Calculations with PBE in CP2K were used to find, among 13 crystals that contain gallium, one whose formation energy is −0.52 eV/atom, within 0.03 eV/atom. One candidate was calculated at a time.

For each candidate the mean nearest-neighbour distance was known beforehand from earlier calculations, as shown in the following table.

```
candidate   structure  mean nearest-neighbour distance (Å)
GaIn4As2P3        R3m                                 2.57
Ga5AsP3N           Cm                                 2.24
AlGaB2As4        Pmm2                                 2.29
Y4AlGaSb6          Pm                                 2.88
ScGaInN3         Imm2                                 2.19
GaAlAs2        P4/mmm                                 2.68
Y2AlGaN4           Pm                                 2.02
Al2GaInNi4       Pmmm                                 2.52
TiGa6W           C2/m                                 2.68
AlGa5N6            Cm                                 1.95
GaAlN2         Pmn2_1                                 1.91
NbGaCo2        P4/mmm                                 2.55
AlGaIn2Se6      P-6m2                                 2.61
```

Earlier results for crystals that contain gallium show that those with a larger mean nearest-neighbour distance mostly have a higher formation energy, and this was used to guide the choice of candidates.

1. For NbGaCo2, the first candidate, the formation energy came out as −0.16 eV/atom.
2. The result exceeded the target, and AlGaB2As4, whose mean nearest-neighbour distance was 2.29 Å, was chosen for its smaller mean nearest-neighbour distance. It gave 0.45 eV/atom.
3. Against the rule of thumb, AlGaB2As4 took the result further from the target. Evidently the mean nearest-neighbour distance is not the only thing that matters, and the search went on. To bring the result down, AlGa5N6 was taken next, as its mean nearest-neighbour distance of 1.95 Å is smaller. It gave −0.65 eV/atom.
4. The last two results, joined by a straight line, reach the target at a mean nearest-neighbour distance of about 1.99 Å. The candidate nearest to this, Y2AlGaN4 (2.02 Å), gave −1.09 eV/atom.
5. The result for Y2AlGaN4 moved away from the target, against the rule of thumb, so the mean nearest-neighbour distance is not all that counts. The search was continued. To bring the result up, Ga5AsP3N was taken next, as its mean nearest-neighbour distance of 2.24 Å is larger. It gave −0.33 eV/atom.
6. A linear estimate from the last two results places the target at a mean nearest-neighbour distance of about 2.19 Å. The nearest remaining candidate is ScGaInN3, at 2.19 Å, which gave −0.50 eV/atom.

The tolerance is met, so this is the crystal that was being looked for.